Task: find which of 15 crystals of four elements has an effective hole mass of 0.55 mₑ within 0.05 mₑ, calculating the effective hole mass with LDA in Quantum ESPRESSO for one candidate at a time.

The table lists the minimum direct gap of every candidate, as known from earlier calculations.

\begin{tabular}{lrr}
\hline
candidate & structure & minimum direct gap (eV) \\
\hline
AlIn7As2P6 & Pm & 0.53 \\
TaNbB2O8 & I-4m2 & 3.14 \\
ZnCd2HgS4 & P-4m2 & 0.57 \\
Ga4Sb2AsP & I-4 & 0.50 \\
GaCu2BSe4 & I-4 & 0.97 \\
PdPtSe2S2 & P2\_1/c & 0.61 \\
MgZn4SeS4 & R3m & 1.60 \\
ZrTiGe2O6 & I4mm & 2.46 \\
Sc2AlGaO6 & P-6m2 & 3.54 \\
Al3In3As5P & P3m1 & 0.47 \\
ZrTiPb2O6 & Amm2 & 2.18 \\
HfTiSn2O6 & Fm-3m & 1.73 \\
Mg2CdHg2Se5 & I-4m2 & 0.31 \\
GaBSbAs & R3m & 0.80 \\
KTiCuN2 & P-4m2 & 1.32 \\
\hline
\end{tabular}

Earlier results for crystals of four elements show that those with a larger minimum direct gap mostly have a larger effective hole mass. This guides the choice.

The first candidate is MgZn4SeS4, with an effective hole mass of 0.39 mₑ. Below the target, so a larger minimum direct gap is needed: ZrTiPb2O6, at 2.18 eV, gives 0.53 mₑ. This is the crystal sought. The search took two runs.